### Search among crystals of space group C2/m that contain cobalt for a target density

This page records a search among 10 crystals of space group C2/m that contain cobalt for a density of 8.375 g/cm³, within 0.040 g/cm³. Each candidate is calculated in turn with MEAM in LAMMPS.

For each candidate, the mean atomic mass is known beforehand. These values are listed here.

```
candidate,mean atomic mass (u)
Fe5Co3,57.0
CoCu,61.2
Co3Pd,70.8
CoNi6,58.7
Fe6Co,56.3
FeCoNi,57.8
Fe4Co,56.5
Al8Co3,35.7
Co3Ni2,58.8
MnCo,56.9
```

The candidates were chosen with the help of a trend seen in earlier results for crystals of space group C2/m that contain cobalt: where the mean atomic mass is higher, the density is mostly higher as well.

1. For CoNi6, the first candidate, a density of 8.904 g/cm³ is calculated.
2. Since the value is too high, a lower mean atomic mass is looked for. Fe6Co (56.3 u) is chosen and gives 8.022 g/cm³.
3. Fitting a straight line to the last two results gives a mean atomic mass of about 57.3 u. So Fe5Co3 is next, at 57.0 u. Its result is 8.225 g/cm³.
4. Too low a value is found, so the search moves to a higher mean atomic mass. For FeCoNi, with 57.8 u, 8.480 g/cm³ is obtained.

Search outcome: no match. According to the guiding rule and the values computed so far, the wanted crystal should have a mean atomic mass in the range 57.0 u to 57.8 u. No candidate left untested falls within this range. The closest value, 8.480 g/cm³, was given by FeCoNi.